# Finding the strain along [001] under uniaxial stress that gives Nb2AsP (Imm2) a desired volume per atom

We want to find the strain along [001] under uniaxial stress at which Nb2AsP (Imm2) has a volume per atom of 17.12 Å³, to within 0.01 Å³, using SevenNet-0 calculations in SevenNet 0.13.0. Calculations are available only at the following settings: -1, 0, +1 and +2 %.

The first run, at +1 %, gives 17.20 Å³. The value so far is too high. Since stretching a crystal usually gives it more volume, the next setting to try is -1 %, which gives 17.05 Å³. Following a straight line through the previous two results leads to about -0.1 %, so the next run is at 0 %. It gives 17.13 Å³. With that, the target is met within the tolerance, and the search ends.